## Identifying, among crystals of space group R-3m, a crystal with the required effective hole mass

There are 11 crystals of space group R-3m to choose from, and the aim is an effective hole mass of 0.725 mₑ, within 0.060 mₑ. Each candidate's effective hole mass is computed separately at the PBEsol level in VASP 6.6.1. The table below lists the band gap of each candidate, taken from calculations carried out previously.

| candidate | band gap (eV) |
|---|---|
| In3BN4 | 0.298 |
| ZrHf3O8 | 3.533 |
| Zn2Al3InO8 | 2.740 |
| Ba2SbCl | 0.725 |
| ScAuO2 | 1.819 |
| Sc4Cu3AgO8 | 2.117 |
| Sc3AlCd2O8 | 2.502 |
| YAgF4 | 2.150 |
| Pb2TeS | 0.393 |
| Na4HgP2 | 0.922 |
| Li6BiSb | 0.519 |

The choice is guided by earlier results for crystals of space group R-3m, in which the effective hole mass is mostly larger where the band gap is larger.

1. We begin with YAgF4, which gives 3.637 mₑ.
2. This is too high, so a crystal with a smaller band gap is taken next: In3BN4, whose band gap is 0.298 eV. It gives 0.558 mₑ.
3. A straight line through the last two results puts the target at a band gap of about 0.398 eV. Of the remaining candidates, Pb2TeS comes nearest (0.393 eV), and it gives 0.113 mₑ.
4. Contrary to the rule of thumb, Pb2TeS has moved away from the target, and so the band gap cannot be the only factor. We carry on with the remaining candidates. As the result falls short of the target, the next candidate should have a larger band gap. Na4HgP2, with 0.922 eV, yields 0.729 mₑ.

This crystal therefore meets the requirement, and the search is complete.